We want the share of Sr replaced by Pb at which SrSe (rock salt) has a band gap of 1.53 eV, with a tolerance of 0.10 eV. Each run is an HSE06@PBE calculation in GPAW. The structures used here are not relaxed with the same method. They were relaxed earlier with PBEsol. For this question, the set of allowed settings is fixed: 0, 25, 50, 75 and 100 %.

At 100 %, the first run gives 0.62 eV.

The result of the first run, made at the edge of the range of settings, was below the target. This leaves settings on one side only. Of these, 75 % is run next, with the result 0.75 eV.

The last step went the right way but not far enough. The next run is further on, at 50 %. It gives 1.21 eV.

A linear estimate from the last two runs puts the target near 33 %. We use the closest available setting, 25 %. It gives 1.74 eV.

The target of 1.53 eV lies between the results of 25 % and 50 %. These two settings are neighbours, so there is nothing left to try between them, and neither result is within the tolerance. The closer result belongs to 25 %, at 1.74 eV. By linear interpolation, the target would be reached at about 35 %.

For reference, the runs described so far are given below in the order of calculation.

```
share replaced (%)  band gap (eV)
100                          0.62
75                           0.75
50                           1.21
25                           1.74
```